The aim was to find the biaxial strain in the (110) plane at which the minimum direct gap of ScTaSi2O8 (I-4m2) reached 3.81 eV, within 0.01 eV. This was done with PBEsol calculations in SIESTA 5.4.2. Runs could be performed only at -0.75, 0, +0.75 and +1.5 %.

The first run, at 0 %, gave 3.87 eV.
The value lay above the target, but one run did not indicate the direction of change. A second run at -0.75 % gave 3.89 eV.
That step moved away from the target, and a run on the other side, at +0.75 %, gave 3.85 eV.
Continuing in the same direction as the last step, a run at +1.5 % gave 3.81 eV.
This was within the tolerance, and the search ended there.